One at a time, 9 crystals that contain phosphorus are examined with PET-MAD-S 1.6 in UPET 0.3.1 to find a crystal whose maximum zone-centre phonon frequency without LO shift comes to 358.10 cm⁻¹, within 10.00 cm⁻¹. Earlier calculations provide the mean nearest-neighbour distance of each candidate, as listed below.

| candidate | structure | mean nearest-neighbour distance (Å) |
|---|---|---|
| AlCuSn2P4 | I-4 | 2.3608 |
| TiWPC | P-6m2 | 2.2408 |
| Ga5As4P | I-4m2 | 2.4316 |
| Al3In2AsP4 | R3m | 2.4087 |
| ZrPN3 | Amm2 | 1.7356 |
| AlIn3Sb2P2 | Amm2 | 2.5689 |
| Mo2AsP | P-6m2 | 2.4785 |
| Al4Sb2AsP | Pmm2 | 2.4963 |
| Ga4Sb2PN | R3m | 2.3073 |

Among crystals that contain phosphorus, previous calculations indicate that a larger mean nearest-neighbour distance usually goes with a lower maximum zone-centre phonon frequency without LO shift. This trend informs which candidate to examine next. The first calculation, for Al3In2AsP4, yields 467.45 cm⁻¹. With the value above the target, Al4Sb2AsP is chosen for its larger mean nearest-neighbour distance of 2.4963 Å. Its result is 382.47 cm⁻¹. The last result lies above the target, which points to a crystal with a larger mean nearest-neighbour distance. AlIn3Sb2P2, at 2.5689 Å, produces 352.02 cm⁻¹. This crystal fulfils the requirement, and no further candidates need to be examined.